**Ionisation energy of films that contain bromine: screening for a target value**

Task: among 11 films that contain bromine, find one with an ionisation energy of 7.169 eV ± 0.100 eV. Candidates are calculated one by one with PBE in CP2K. Relaxation of the structures had been done with PBEsol in advance.

The table below lists the band gap for each candidate, as obtained in earlier calculations.

```
candidate	crystal structure	film	band gap (eV)
Li2BrCl(11-20)	P3m1	12.0 Å	5.3
AlAuAsBr(010)	Cc	22.8 Å	1.7
NbSeBr(001)	F-43m	10.3 Å	0.2
GaAgBrN(11-20)	R3m	10.0 Å	0.7
CsK3Tl2Br6(11-20)	–	7 Å, Tl at the surface	3.4
Cd2AsBr(11-20)	P3m1	4.2 Å	1.2
Li4BrCl3(010)	C2/m	7.3 Å	4.9
Si3GeBr(010)	–	13 Å, H-capped, Br at the surface	0.6
Si4Br(111)	–	13 Å, H-capped, Br at the surface	0.9
LiBr(10-10)	wurtzite	7.2 Å	5.0
Cs3RbI2Br2(10-10)	R-3m	7.4 Å	2.7
```

Earlier results for films that contain bromine show that those with a larger band gap mostly have a higher ionisation energy. This trend, which holds for films that contain bromine, was used to guide the choice.

The search begins with CsK3Tl2Br6(11-20), which gives 5.681 eV. Too low. Next is Li2BrCl(11-20), whose band gap is larger (5.3 eV). Result: 7.373 eV. By the linear estimate, the band gap should be about 5.1 eV. Nearest among the remaining crystals: LiBr(10-10), 5.0 eV, giving 7.138 eV. The crystal sought is therefore this one. No further candidates were examined.